The biaxial strain in the (10-10) plane is sought at which ZnO (wurtzite) has a mean nearest-neighbour distance of 1.9664 Å, within 0.0008 Å, using calculations with HSE06 in the unnamed plane-wave code. Runs could be performed at -3, -2, -1 and 0 % and at no other settings.

Starting at -3 %, the result is 1.9616 Å. It is known that stretching a crystal usually moves its atoms apart. As the current value is too low, the next run uses -1 % and gives 1.9719 Å.

A linear estimate from the last two runs puts the target near -2.1 %. The closest setting available is -2 %, which gives 1.9669 Å. This lies within the tolerance, and the search ends after three runs.